### Picking one of the crystals of space group R-3m that contain aluminium by its Debye temperature

Which of 10 crystals of space group R-3m that contain aluminium has a Debye temperature of 447.8 K, within 20.0 K? To find out, I calculated the Debye temperature for one candidate at a time. I used PET-MAD-S 1.6 in UPET 0.3.1.

The table below lists the mean nearest-neighbour distance of each candidate. These values come from earlier calculations.

```
candidate   mean nearest-neighbour distance (Å)
AlWN2                                    2.0390
AlGa4N5                                  2.0840
ScAl2GaN4                                2.0758
YScAl2N4                                 2.1678
Zr2HfAl2N5                               2.1375
MgAl                                     2.9668
ScAlN2                                   2.1059
Y2Sc2Al3N7                               2.1894
AlGaRh2                                  2.5724
AlCd                                     2.9678
```

Earlier results for crystals of space group R-3m that contain aluminium show a trend. Those with a larger mean nearest-neighbour distance mostly have a lower Debye temperature. We use this to guide the choice.

The first crystal to be calculated is ScAlN2. It gives 977.3 K. This result is too high. So the next candidate should have a larger mean nearest-neighbour distance. I chose MgAl, with a mean nearest-neighbour distance of 2.9668 Å. It gives 458.3 K. This crystal meets the target. No further candidates need to be checked.